This part searches for a value of the pressure that brings the volume per atom of Nb5C2N3 (R-3m) to 10.694 Å³. Results within 0.010 Å³ count as a match. The method is PBEsol, and the program is VASP. Results can be computed for 0, 2, 4 and 8 GPa, but not for any other setting.

The first calculation is at 4 GPa. The result is 10.601 Å³. So far the result is too low. Since pressure lowers the volume per atom, the next setting should be 0 GPa. The run with 0 GPa gives 10.731 Å³. I drew a straight line through the last two results. It meets the target at about 1.1 GPa. The nearest setting is 2 GPa, which gives 10.665 Å³. The settings 0 GPa and 2 GPa are neighbours. The target of 10.694 Å³ lies between their results. Neither result is within the tolerance. The closest one is 2 GPa, with 10.665 Å³. A straight line between the two results reaches the target at about 1.1 GPa.

All runs are collected in the following table. They appear in the order in which they were done.

| pressure (GPa) | volume per atom (Å³) |
|---|---|
| 4 | 10.601 |
| 0 | 10.731 |
| 2 | 10.665 |